Tuning Li2NbMnO4 (Imma) to a chosen volume per atom by varying the biaxial strain in the (010) plane

For Li2NbMnO4 (Imma), we look for the biaxial strain in the (010) plane at which the volume per atom comes to 10.270 Å³ within 0.020 Å³. All runs use PBE and are done in Quantum ESPRESSO 7.5. Runs can be done at -0.75, 0, +0.75 and +1.5 %, but not at any setting in between or beyond.

The search begins at +0.75 %, with a result of 10.214 Å³. The current result is too low. Given that stretching a crystal usually gives it more volume, the setting +1.5 % is the sensible next step, and it yields 10.315 Å³. Between +0.75 % and +1.5 %, two neighbouring settings, the result crosses the target of 10.270 Å³, yet neither result is close enough to count. The best we can offer is +1.5 %, which gives 10.315 Å³. Linear interpolation places the target near +1.17 %.